The minimum direct gap of W4Se7S (P3m1) is to reach 1.443 eV, within 0.030 eV, by choice of the biaxial strain in the (0001) plane. Runs use PBE+D3(BJ) in VASP. Calculations can be run at -2.4, -1.2, 0, +1.2 and +2.4 % only.

The search starts at +1.2 %, with a result of 0.960 eV.

This is too low, and one run does not show which way to go. A second run at +2.4 % gives 0.829 eV.

Taking the last two runs as a straight line, the target falls at about -3.2 %. The closest setting available, -2.4 %, yields 1.463 eV.

Result at -2.4 %: 1.463 eV. This meets the target of 1.443 eV.